## Dependence of the lattice parameter c of Al3InAs4 (P2/m) on pressure, with a search for a set value

The aim is to find the pressure that brings the lattice parameter c of Al3InAs4 (P2/m) to 6.4871 Å within 0.0100 Å, using PBEsol calculations performed in VASP. The available runs are restricted to the settings 0, 2.5, 5 and 7.5 GPa.

A first calculation at 0 GPa gives 6.5900 Å. The last value was too high. Because pressure usually shortens the lattice parameters, the search continued at 5 GPa, where the value is 6.4609 Å.

The target lies between the results at 0 GPa and 5 GPa, so the next run is at 2.5 GPa, between the two. It gives 6.5213 Å. Neither 2.5 GPa nor 5 GPa, which are neighbours among the available settings, gives a result within the tolerance, although the target of 6.4871 Å lies between them. The nearest is 5 GPa with 6.4609 Å. Interpolating linearly, the target would be reached at about 3.9 GPa.

For reference, the complete sequence of runs is tabulated below.

| pressure (GPa) | c (Å) |
|---|---|
| 0 | 6.5900 |
| 5 | 6.4609 |
| 2.5 | 6.5213 |